To find a surface energy of 1.40 J/m², within 0.07 J/m², among 10 films that contain magnesium, I ran PET-OMat-S+D3(BJ) calculations in UPET 0.3.1 for one candidate after another. The mean nearest-neighbour distance of each candidate is known from earlier calculations and is listed below.

\begin{tabular}{lrrr}
\hline
candidate & crystal structure & film & mean nearest-neighbour distance (Å) \\
\hline
Mg3Se2S(10-10) & P-3m1 & 13.1 Å & 2.5345 \\
MgO(001) & rock salt & 6.3 Å & 2.1037 \\
MgCd2Se3(100) & I-4m2 & 4.3 Å & 2.5578 \\
MgSiN2(100) & Pna2\_1 & 5.3 Å & 1.7465 \\
KMgAs(100) & P4/nmm & 11.4 Å & 2.8763 \\
MgSe(11-20) & wurtzite & 6.3 Å & 2.5225 \\
MgZn2Cd2Te5(11-20) & R3m & 4.5 Å & 2.6630 \\
Mg5ZnO6(100) & C2/m & 4.5 Å & 2.0765 \\
MgZnCd3Te5(11-20) & R3m & 9.0 Å & 2.7301 \\
Mg2Zn4Te3S3(010) & Cm & 12.4 Å & 2.4037 \\
\hline
\end{tabular}

The choice of the next candidate is guided by earlier results for films that contain magnesium, in which a larger mean nearest-neighbour distance mostly coincided with a lower surface energy.

The calculation for MgSe(11-20), the first candidate, gives 0.62 J/m².

Too low, so MgO(001) was next, as its mean nearest-neighbour distance of 2.1037 Å is smaller. The result was 1.36 J/m².

That matches the target of 1.40 J/m², so this crystal is the one looked for.